We calculate the formation energy of 10 crystals that contain titanium one after another, with r2SCAN in VASP 6.6.1, until one lands within 0.10 eV/atom of −0.42 eV/atom.

Earlier calculations supply the mean nearest-neighbour distances listed here for all candidates.

| candidate | structure | mean nearest-neighbour distance (Å) |
|---|---|---|
| TiSiO4 | C2 | 1.69 |
| TiAl2PbO6 | I-42m | 1.97 |
| Ti3GeO8 | Pmmm | 1.93 |
| Ti4Nb2CN5 | P-3m1 | 2.14 |
| Ti3Mo4 | C2/m | 2.67 |
| ZrHfTi2S8 | C2/m | 2.46 |
| TiNi2Sn | Heusler | 2.63 |
| Ba2TiSnO6 | P4/mmm | 2.18 |
| ZrTi2TaSi4 | Pmmm | 2.62 |
| Sr2Ti2P2OF2 | I4/mmm | 2.35 |

In crystals that contain titanium, a larger mean nearest-neighbour distance usually comes with a higher formation energy, according to earlier results. The search relies on this. The first calculation treats Ba2TiSnO6 and yields −2.98 eV/atom. That is too low, so the next candidate has a larger mean nearest-neighbour distance: Ti3Mo4, at 2.67 Å. It gives −0.12 eV/atom. A linear estimate points to a mean nearest-neighbour distance of roughly 2.62 Å. The closest remaining candidate is ZrTi2TaSi4, with 2.62 Å. It yields −0.44 eV/atom. This crystal is the one the search looks for, and the search ends after three runs.